The goal is the pressure at which Mo5SiB2 (I4/mcm) has a density of 9.010 g/cm³, to within 0.010 g/cm³. Each run uses r2SCAN in VASP 6.6.1. Runs are possible only at 0, 2.5, 5, 7.5 and 10 GPa.

At 0 GPa, the result is 8.714 g/cm³. The value so far is too low. Since pressure raises the density, the next setting is 5 GPa. It gives 8.864 g/cm³.

The linear estimate from the last two runs is about 9.9 GPa. We take 10 GPa, the nearest available, and obtain 9.005 g/cm³. Close enough to the target of 9.010 g/cm³. The search ends after three runs.

The following table gathers the runs above in the order made.

\begin{tabular}{lr}
\hline
pressure (GPa) & density (g/cm³) \\
\hline
0 & 8.714 \\
5 & 8.864 \\
10 & 9.005 \\
\hline
\end{tabular}